### Looking through crystals that contain zirconium for a target formation energy

This search goes through 10 crystals that contain zirconium, calculating one formation energy at a time with PBEsol in VASP 6.6.1, until one comes within 0.1000 eV/atom of −1.1283 eV/atom. Earlier calculations give the mean nearest-neighbour distance for every candidate, as shown in the following table.

| candidate | mean nearest-neighbour distance (Å) |
|---|---|
| Zr4Ti4ZnAg3 (I4mm) | 2.809 |
| Zr2AlN (R-3m) | 2.432 |
| ZrHf2TiN4 (C2/m) | 2.196 |
| ZrTiPd2Sn2 (P-4m2) | 2.687 |
| Zr3SiO8 (Cmmm) | 1.924 |
| Ba2SrCaZr4O12 (I4/mmm) | 2.237 |
| ZrTi3Si4 (Pmc2_1) | 2.499 |
| ZrAl2Ru3 (P-3m1) | 2.599 |
| PbZrO3 (Pnma) | 2.186 |
| Zr2HfTiS6O2 (C2) | 2.201 |

Among crystals that contain zirconium, earlier results suggest that the formation energy is mostly higher when the mean nearest-neighbour distance is larger. The search makes use of this trend.

We begin with ZrTiPd2Sn2. Its formation energy comes out as −0.7240 eV/atom. That is too high. Moving to a smaller mean nearest-neighbour distance, we take ZrTi3Si4, whose mean nearest-neighbour distance is 2.499 Å. Its result is −0.8736 eV/atom. From a linear estimate, a mean nearest-neighbour distance of about 2.179 Å should hit the target. Of the remaining crystals, PbZrO3 is closest at 2.186 Å, and its result is −2.5725 eV/atom. The linear estimate from the last two results is a mean nearest-neighbour distance of about 2.452 Å. The closest remaining candidate is Zr2AlN, with 2.432 Å, and it yields −1.1738 eV/atom. That is close enough to −1.1283 eV/atom, and the search among the crystals is complete.